### Picking out one of the crystals that contain hafnium by its band gap

The task here is to pick out, from 13 crystals that contain hafnium, one with a band gap of 3.358 eV to within 0.100 eV. The band gap is calculated one crystal after another, using PBEsol in GPAW.

From earlier calculations, the mean nearest-neighbour distance of each candidate is already known:

| candidate | structure | mean nearest-neighbour distance (Å) |
|---|---|---|
| ZrHfTi2O8 | C222 | 1.98 |
| Zr3HfO8 | Pm-3m | 2.19 |
| HfNbN | P3m1 | 2.20 |
| Ba2Hf2P3Br3 | P-6m2 | 2.79 |
| Sr2HfSnO6 | C2/m | 2.15 |
| Hf3Ta2Si | P6_3/mmc | 2.58 |
| ZrHfSe4 | Pc | 2.63 |
| Hf2SnPbO6 | P4/mmm | 2.23 |
| HfSi5N8 | I-4 | 1.76 |
| HfRuN2 | P-6m2 | 2.20 |
| CaHfSO2 | P4/mmm | 2.30 |
| HfTiSi2Ge2 | C2 | 2.62 |
| Hf3NbAl12 | Im-3m | 2.85 |

The choice leans on earlier results for crystals that contain hafnium, where a larger mean nearest-neighbour distance has mostly meant a smaller band gap.

1. Hf2SnPbO6 goes first and comes out at 1.971 eV.
2. Too low. Going to a smaller mean nearest-neighbour distance, I picked ZrHfTi2O8 (1.98 Å), which gives 2.253 eV.
3. The result is below the target, so the next candidate should have a smaller mean nearest-neighbour distance. HfSi5N8 has 1.76 Å and comes out at 3.348 eV.

That is the one. Finished after three runs.